This search sought the biaxial strain in the (0001) plane giving WMoN2 (P6_3/mmc) a maximum zone-centre phonon frequency without LO shift of 550 cm⁻¹, within 2 cm⁻¹. All runs used PBE with the unnamed plane-wave code. Runs were possible only at -1.5, -0.75, 0, +0.75 and +1.5 %.

At 0 %, the first run gave 554 cm⁻¹. Since the result was too high and the direction was not yet known, a run at +1.5 % was added. It returned 541 cm⁻¹. The last two results, joined by a straight line, pointed to about +0.46 %. The nearest setting was +0.75 %, which gave 549 cm⁻¹. This was within the tolerance, and the search for 550 cm⁻¹ ended after three runs.

All runs described above are listed below in the order in which they were made.

```
strain (%)  max. phonon at Γ, no LO shift (cm⁻¹)
0                                            554
1.5                                          541
0.75                                         549
```